Which of 9 crystals that contain bismuth has a maximum zone-centre phonon frequency without LO shift of 153 cm⁻¹, within 20 cm⁻¹? Candidates were calculated one at a time with PET-OMat-S in UPET 0.3.1.

Earlier calculations had already given the bulk modulus of every candidate. These values are listed below.

| candidate | structure | bulk modulus (GPa) |
|---|---|---|
| Cd4Bi6ICl | C2 | 14.94 |
| Al2In2BiP3 | Amm2 | 55.72 |
| LaFe2BiO6 | R3 | 120.02 |
| GaCu2BiSe4 | I-4 | 53.38 |
| B3BiSbAs | P3m1 | 97.26 |
| NaLi2LaBi2 | P-3m1 | 32.67 |
| HfPdBi | I4mm | 86.41 |
| Be3BiN | Pmmm | 94.08 |
| Mn2NiAuBi2 | R3m | 75.14 |

The candidates were ordered using earlier results for crystals that contain bismuth: in those, a higher bulk modulus mostly meant a higher maximum zone-centre phonon frequency without LO shift.

The first candidate was Mn2NiAuBi2, with a maximum zone-centre phonon frequency without LO shift of 188 cm⁻¹.

Since the value exceeded the target, Al2In2BiP3, with its lower bulk modulus of 55.72 GPa, was taken next, giving 403 cm⁻¹.

Against the rule of thumb, Al2In2BiP3 took the result further from the target. The bulk modulus was clearly not the only factor, and the search continued. Being too high, the result pointed to a lower bulk modulus. Cd4Bi6ICl (14.94 GPa) was calculated next and gave 171 cm⁻¹.

This was the crystal that was sought, and the search stopped after three runs.